## Searching crystals that contain aluminium for a given electronic permittivity

We have 14 crystals that contain aluminium and want the one whose electronic permittivity is 2.691, give or take 0.200. Using PBEsol in VASP, we compute the electronic permittivity candidate by candidate.

Earlier calculations give us the minimum direct gap of every candidate, listed below.

| candidate | structure | minimum direct gap (eV) |
|---|---|---|
| LaAlO3 | cubic perovskite | 3.52 |
| Al4InN5 | R-3m | 3.23 |
| NbAlPb2O6 | Amm2 | 1.33 |
| LiAlF4 | Cmmm | 7.46 |
| MgZrAl2O6 | P4/mmm | 2.65 |
| AlGa3P4 | P-4m2 | 1.49 |
| LaScAl2O6 | Imm2 | 3.70 |
| Al2CuAgS4 | I-4 | 1.65 |
| ScAl2N3 | I-4m2 | 2.36 |
| La2AlGaO6 | R-3 | 4.35 |
| AlSbO4 | P3_221 | 2.67 |
| AlNO4 | I-4 | 6.45 |
| AlAsO4 | P3_221 | 4.02 |
| KAlAgF5 | Pmmm | 3.19 |

We can use a trend from earlier results. For crystals that contain aluminium, the electronic permittivity is mostly lower where the minimum direct gap is larger. Our first calculation, for MgZrAl2O6, gives 5.200. Since the result is above the target, we pick La2AlGaO6, with a larger minimum direct gap of 4.35 eV. Result: 4.763. Too high, so we move to a larger minimum direct gap and try AlNO4 (6.45 eV), which gives 2.742. So this is the crystal we wanted, and the search ends here.